The aim is to find the strain along [0001] under uniaxial stress at which the density of ZrCdSeC (P3m1) reaches 5.408 g/cm³, within 0.006 g/cm³. Calculations with r2SCAN in the unnamed plane-wave code are used to answer this. Runs can be performed at -2, -1, 0, +1 and +2 %, and at no settings in between.

We start at 0 %, where the calculation yields 5.345 g/cm³. At this point the result is too low. It is known that stretching a crystal usually lowers its density. This points the search toward -1 %, where the value is 5.376 g/cm³.

A straight line through the last two runs reaches the target at about -2.0 %. The nearest available setting is -2 %, which gives 5.405 g/cm³. This meets the target of 5.408 g/cm³ within the tolerance, so the search stops after three runs.